Using PBE in VASP, we calculate the band gap of 11 crystals of space group Cm that contain phosphorus one by one until we find a band gap of 0.50 eV within 0.05 eV.

As a guide we use the mean atomic mass, known for all candidates and listed below.

| candidate | mean atomic mass (u) |
|---|---|
| AlIn4AuAs5P | 91 |
| Al12Sb2AsP9 | 38 |
| TaNb3AsP3 | 78 |
| Ca2Mg4Bi3P | 84 |
| GaIn5P6 | 69 |
| Ga3SbAsP3 | 62 |
| Al12SbAs8P3 | 47 |
| Al4Sb3P | 63 |
| Al4Ga3InAs2P6 | 48 |
| Al8GaInP10 | 36 |
| AlIn5AsPN4 | 64 |

What we know from crystals of space group Cm that contain phosphorus is that a higher mean atomic mass tends to come with a smaller band gap. The choice of candidates follows from this. Starting with Al4Ga3InAs2P6, we find a band gap of 1.26 eV. The value exceeds the target. Next is GaIn5P6, with a higher mean atomic mass, namely 69 u. The calculation gives 0.53 eV. After two runs, GaIn5P6 gives 0.53 eV and meets the target, so we stop.